Using VASP at the r2SCAN level, we searched for the biaxial strain in the (0001) plane giving ZnSiN2 (R3m) a minimum direct gap of 1.304 eV, within 0.001 eV. The geometries used here come from an earlier relaxation with PBEsol. Calculations can only be run at the following settings: -4.5, -3, -1.5 and 0 %.

Starting at 0 %, we obtain 1.100 eV. The opening run used the end setting and fell short. Only one side of the range is left to try, so the next run uses -1.5 %, giving 1.227 eV. From the last two runs, a linear estimate gives roughly -2.4 %. The run at -3 %, the closest available, yields 1.304 eV. That meets the tolerance, and the search finishes after three runs.

The table below summarises each run in turn, in the order carried out.

| strain (%) | minimum direct gap (eV) |
|---|---|
| 0 | 1.100 |
| -1.5 | 1.227 |
| -3 | 1.304 |